Here the task is to find, among 11 crystals that contain nickel, a crystal whose density of states near the Fermi level is 0.714 states/eV per atom, with a tolerance of 0.010 states/eV per atom. Each candidate is calculated separately with PBE, running CP2K 2026.2. Earlier calculations give me the mean nearest-neighbour distance for each candidate, as follows.

| candidate | structure | mean nearest-neighbour distance (Å) |
|---|---|---|
| Al5NiCu2 | Pmm2 | 2.5281 |
| AlNi | WC type | 2.4872 |
| NiBi | NiAs type | 2.7024 |
| Ni2AgSn | Heusler | 2.7010 |
| Hf2NiCu | Amm2 | 2.6501 |
| LiNiSe2S2 | P2/m | 2.3023 |
| AlNiPdBi | Pmn2_1 | 2.6080 |
| Ni3MoSi2Ge2 | Pm | 2.3811 |
| Al4Ni2IrRu | R-3m | 2.5532 |
| Ti2TaNi3Ge3 | Amm2 | 2.4825 |
| Ni2SiGe | P2_1 | 2.3692 |

Earlier results tell me that, for crystals that contain nickel, the density of states near the Fermi level mostly follows the mean nearest-neighbour distance. This guides which candidate I try next. I start with Al5NiCu2, whose density of states near the Fermi level comes out at 0.372 states/eV per atom. The value falls short, so I look for a larger mean nearest-neighbour distance and pick NiBi, at 2.7024 Å. Its result is 0.711 states/eV per atom. That is within the tolerance, so this is the crystal I was looking for.